Which biaxial strain in the (0001) plane brings ZrHf (WC type) to the wanted in-plane stress?

We calculate the in-plane stress of ZrHf (WC type) with PET-OMat-S in UPET 0.3.1 at several values of the biaxial strain in the (0001) plane, and stop when it reaches −5.7 GPa within 0.5 GPa. At present the workflow accepts just the settings -3, -1.5, +1.5 and +3 %.

At +3 %, the first calculation yields 5.2 GPa. The last run leaves the value too high. It is known that more stretching needs more tensile stress. Accordingly, the next run takes −1.5 %, giving −2.8 GPa. The last two runs define a straight line that meets the target at roughly −3.1 %. We take −3 %, the nearest available setting, and obtain −5.6 GPa. The result matches −5.7 GPa within the tolerance, and the search stops after three runs.